The question is at which biaxial strain in the (001) plane the mean nearest-neighbour distance of SiGe3Sn2N8 (C2) comes to 1.845 Å to within 0.001 Å. It is answered by calculations with MACE-MPA-0+D3(BJ) in MACE 0.3.16. Only the settings 0, +1.2, +2.4 and +3.6 % are available for the calculations.

The first run is made at +1.2 % and gives 1.852 Å. At this stage the result is too high, and stretching a crystal usually moves its atoms apart. Setting 0 % is therefore run next. It gives 1.845 Å. The value is within the tolerance, which ends the search after two runs.